### Finding the share of Zn replaced by Mg that gives Zn3CdSeS3 (R3m) the wanted band gap

The goal is a band gap of 2.6 eV, within 0.1 eV, for Zn3CdSeS3 (R3m). The setting to adjust is the share of Zn replaced by Mg, and each run uses HSE06 in VASP. Before these calculations, the structures had been relaxed with another method, r2SCAN. Runs can only be set up at the following settings: 0, 33.3, 66.7 and 100 %.

Starting at 100 %, the result is 3.4 eV.

Since the starting setting was an extreme one and its result came out too high, the search can only move in one direction. Trying 66.7 % gives 3.1 eV.

Drawing a straight line through the last two results gives an estimate of about 11 %. We run at 0 %, the nearest available setting, and get 2.6 eV.

That is close enough to 2.6 eV to lie within the tolerance, so the search stops after three runs.